### Finding the biaxial strain in its plane at which HfS2 (single layer) reaches the wanted ionisation energy

Using PBEsol in SIESTA, we search for the biaxial strain in its plane at which the ionisation energy of HfS2 (single layer) equals 6.339 eV within 0.020 eV. At present, runs can be done only at -1.5, 0, +1.5 and +3 %.

The first result, at 0 %, is 6.234 eV.
The value is too low. With one run the direction is unknown, so we try +3 %, which gives 6.450 eV.
A linear estimate from the last two runs puts the target near +1.5 %. We run at +1.5 %, the closest available setting, and get 6.350 eV.
The run at +1.5 % gives 6.350 eV, which meets the target. The search ends after three runs.

The table lists every run above in the order it was made.

| strain (%) | ionisation energy (eV) |
|---|---|
| 0 | 6.234 |
| 3 | 6.450 |
| 1.5 | 6.350 |